Choice of the pressure for a wanted minimum direct gap in MgZnO2 (P-6m2)

The pressure is sought at which the minimum direct gap of MgZnO2 (P-6m2) reaches 3.932 eV, within 0.006 eV. This is answered by calculations with HSE06@PBE in GPAW. A separate method, PBEsol, was used earlier to relax the structures. Only the settings 0, 1.5, 3 and 4.5 GPa are available for runs.

The starting point is 0 GPa. There, 3.845 eV is found.

Too low a value was returned by the first run. That run had been made at an extreme setting. For this reason the remaining candidates all lie on one side, and 1.5 GPa is taken next. The result is 3.889 eV.

A straight line through the last two results points to about 3.0 GPa. The closest available setting, 3 GPa, gives 3.933 eV.

This lies within the tolerance of the target. The search is finished after three runs.